The aim is to find, among 12 crystals that contain nitrogen, a crystal whose density is 5.289 g/cm³ within 0.200 g/cm³. Each candidate is calculated in turn with optB88-vdW in SIESTA.

The mean atomic mass of each candidate is already known and is listed below.

```
candidate  structure  mean atomic mass (u)
MgGePN          P3m1                 35.48
Mg2ZrGeN4         Cm                 33.56
TaNbN2          Imm2                 75.47
InAlN2          P3m1                 42.45
Al2BN3        Cmc2_1                 17.80
RuMoN2          R-3m                 56.26
ZrTiI2N2        Pmm2                 70.15
NbN        rock salt                 53.46
NbMoN2          R-3m                 54.22
BN             P-6m2                 12.41
Ti2NiCN2        P3m1                 32.41
InB3N4          Imm2                 25.41
```

Earlier results for crystals that contain nitrogen show that those with a higher mean atomic mass mostly have a higher density. This guides the choice among the candidates.

Starting with InB3N4, the result is 3.692 g/cm³. Since the value is too low, MgGePN is taken next for its higher mean atomic mass of 35.48 u. The result is 3.373 g/cm³. Contrary to the expected trend, MgGePN lies further from the target. The mean atomic mass alone does not decide the outcome. Since the value is too low, NbN is taken next for its higher mean atomic mass of 53.46 u. The result is 8.130 g/cm³. The last two results, joined by a straight line, point to a mean atomic mass of about 42.72 u. InAlN2 is nearest among those left (42.45 u) and gives 5.227 g/cm³. This value is within the tolerance. The search ends with this crystal, after four runs.